This search determines the biaxial strain in the (0001) plane that brings the c-axis lattice thermal conductivity at 300 K of NaRhO2 (R-3m) to 9.2 W/(m K), within 0.1 W/(m K). Calculations use PBEsol and are performed in VASP. Runs are available only at the following settings: -4.5, -3, -1.5 and 0 %.

Run 1, at 0 %: 8.0 W/(m K).

Run 1 was made at an extreme setting, and its result was too low. The search therefore continues on one side only, with −3 %. Result: 9.2 W/(m K). The tolerance is met. No further runs are made.